Using PET-OMat-S in UPET, we calculate the longitudinal speed of sound of 16 crystals that contain selenium one at a time until one reaches 4.278 km/s, within 0.080 km/s.

The mean atomic mass is already known for every candidate and is listed below:

```
candidate     structure  mean atomic mass (u)
Al2TeSe4           I4/m                  71.1
MgZn3Se4             Cm                  67.0
Cd3PbSe2S2           Pm                  95.8
Cd2SeS             P3m1                  84.0
Cd3CoSe2S2         Amm2                  77.3
ZrWSn2Se8          C2/m                  95.4
In2Cu2Se3S           C2                  78.2
Mg3Zn2Hg3Se8       Cmm2                  89.8
Sc2FeSe4         spinel                  65.9
Cd7Te5Se2           R3m                 113.1
InAgSe2            Amm2                  95.2
Y2Se3              Immm                  82.9
Zn3SeS2            Imm2                  56.5
Hg6Se5S            P3m1                 135.9
Cd5Hg3SeS7          R3m                  91.7
Ti3SeS2           P-6m2                  47.8
```

Earlier results for crystals that contain selenium show that those with a higher mean atomic mass mostly have a lower longitudinal speed of sound, and we use this to guide the choice of the next candidate.

Beginning with InAgSe2, we find a longitudinal speed of sound of 3.228 km/s. The value is too low. A lower mean atomic mass should help, so we take Al2TeSe4, whose mean atomic mass is 71.1 u, and obtain 3.270 km/s. Since the result is below the target, we turn to a crystal with a lower mean atomic mass, namely Zn3SeS2 (56.5 u). It gives 4.902 km/s. A straight line through the last two results puts the target at a mean atomic mass of about 62.1 u. Of the candidates left, Sc2FeSe4 comes nearest with 65.9 u, and it gives 4.232 km/s. This crystal satisfies the target of 4.278 km/s, which ends the search.